Which of 11 crystals of space group C2 has an effective hole mass of 1.447 mₑ, within 0.090 mₑ? Calculations with PBEsol in Quantum ESPRESSO 7.5, one candidate at a time, can find out.

For every candidate, the minimum direct gap is known from previous calculations:

```json
[
  {"candidate": "LiV2BiO7", "minimum direct gap (eV)": 2.463},
  {"candidate": "Y2Sc2GaInN6", "minimum direct gap (eV)": 1.453},
  {"candidate": "SiGe3O8", "minimum direct gap (eV)": 3.780},
  {"candidate": "Al4N3F3", "minimum direct gap (eV)": 3.142},
  {"candidate": "ZnAlInTe2S2", "minimum direct gap (eV)": 0.945},
  {"candidate": "SiGe2SnO8", "minimum direct gap (eV)": 2.932},
  {"candidate": "KLiTa2O6", "minimum direct gap (eV)": 4.386},
  {"candidate": "CsRbZrI3Br3", "minimum direct gap (eV)": 1.857},
  {"candidate": "Si2GeSn3N8", "minimum direct gap (eV)": 1.227},
  {"candidate": "LaYNb2O8", "minimum direct gap (eV)": 3.737},
  {"candidate": "Hf2CO6", "minimum direct gap (eV)": 4.219}
]
```

Guided by earlier results for crystals of space group C2, the search relies on the finding that those with a larger minimum direct gap mostly show a larger effective hole mass.

The first candidate is SiGe3O8, and its effective hole mass comes out as 2.714 mₑ.

Since the value is above the target, CsRbZrI3Br3 follows, its minimum direct gap of 1.857 eV being smaller. It returns 0.854 mₑ.

The last two points suggest, along a straight line, a minimum direct gap near 2.470 eV. Among those left, LiV2BiO7 is closest at 2.463 eV, and its result is 1.373 mₑ.

Done: LiV2BiO7 gives 1.373 mₑ, which meets the target after three runs.